The question addressed here is at which strain along [100] under uniaxial stress the transverse strain of TiNbN2 (P4/mmm) comes to -0.516 % within 0.060 %. Calculations with PBE in the unnamed plane-wave code provide the answer. Calculations are available only at the settings -2, -1, +1 and +2 %.

Starting at +2 %, the calculation returns -0.639 %. The value obtained so far is too low. Since a crystal that is stretched in one direction usually shrinks across it, the next run uses +1 %, which gives -0.336 %. No available setting meets the target within the tolerance. The target of -0.516 % lies between the results for the neighbouring settings +1 % and +2 %, but neither result is close enough. The nearest is +2 %, with -0.639 %, and a linear interpolation between the two reaches the target at about +1.6 %.